We look for a crystal among 15 crystals that contain germanium whose volume per atom is 13.23 Å³, within 0.70 Å³. The volume per atom is calculated with r2SCAN+rVV10, using the unnamed plane-wave code, for one candidate after the other.

For every candidate, the mean atomic mass is already known. It is given in the following table.

| candidate | mean atomic mass (u) |
|---|---|
| GeSb2Te4 (I-4m2) | 118.1 |
| VSiGe (F222) | 50.6 |
| Si3GeSn2C4 (R3m) | 44.2 |
| Ti4SiGe3 (Cm) | 54.7 |
| YRh2Ge2 (I4/mmm) | 88.0 |
| Sc2Ge2Se5 (P-3m1) | 70.0 |
| ZnGeO2 (P4mm) | 42.5 |
| GeSn6C5 (P3m1) | 70.4 |
| Ga3GeBiTe7 (P3m1) | 115.3 |
| Ge4TeSe2S (Pm) | 76.0 |
| GePS3 (Pc) | 40.0 |
| FeCo3Ge (Cmcm) | 61.1 |
| HfZnGe2O5 (P3m1) | 52.1 |
| GeSnI2Br2 (P2/m) | 100.8 |
| ZnGe2H6 (P2_1/c) | 24.1 |

Earlier results for crystals that contain germanium show that those with a higher mean atomic mass mostly have a larger volume per atom. We use this to guide the choice of the next candidate.

The search starts with Ge4TeSe2S, which gives 24.37 Å³.

The value lies above the target. We therefore choose a crystal with a lower mean atomic mass, namely GePS3 (40.0 u), which gives 22.81 Å³.

Too high. The next choice is ZnGe2H6, with a lower mean atomic mass of 24.1 u, and it yields 13.16 Å³.

The search ends here, as this crystal matches what we were looking for.